# Finding the pressure at which Sc2GaN3 (Immm) reaches a given density

Here it is shown how the pressure can be found at which the density of Sc2GaN3 (Immm) equals 5.451 g/cm³ to within 0.020 g/cm³. Each run is a calculation with PBEsol in CP2K. For this question, the settings at which runs can be carried out are 0, 5, 10 and 20 GPa, and no others.

First, the calculation is run at 0 GPa, giving 5.205 g/cm³. The result obtained so far is too low. This can be corrected by using the fact that pressure raises the density. On that basis 10 GPa is chosen, giving 5.437 g/cm³. The difference from the target, 5.451 g/cm³, is now within the tolerance, so the search can be ended.